Using LDA in FLEUR MaX-R8.1, we calculate the band gap of 10 crystals of space group R3m that contain sulfur one at a time until one reaches 2.1 eV, within 0.1 eV. Before these calculations, the crystal structures had been relaxed with PBEsol. Each candidate's mean atomic mass, known beforehand, appears in the table below.

| candidate | mean atomic mass (u) |
|---|---|
| CdCoS2 | 58.87 |
| CrAgS2 | 56.00 |
| Hg4SnTeS4 | 117.69 |
| ZnS | 48.72 |
| ZnCdSeS | 72.21 |
| NbCu3SeS3 | 57.34 |
| MnCdSeS | 69.59 |
| CdHgTeS | 118.16 |
| NbCu3Se3S | 69.06 |
| Sb2CS | 71.90 |

Earlier results for crystals of space group R3m that contain sulfur show that those with a higher mean atomic mass mostly have a smaller band gap. This trend guides the choice among the candidates.

Starting with Sb2CS, we obtain a band gap of 0.0 eV. As the value is too low, the next candidate should have a lower mean atomic mass. For ZnS, with 48.72 u, the calculation gives 2.0 eV. The search thus ends with this crystal, which matches the target of 2.1 eV within the tolerance. In total it took two runs.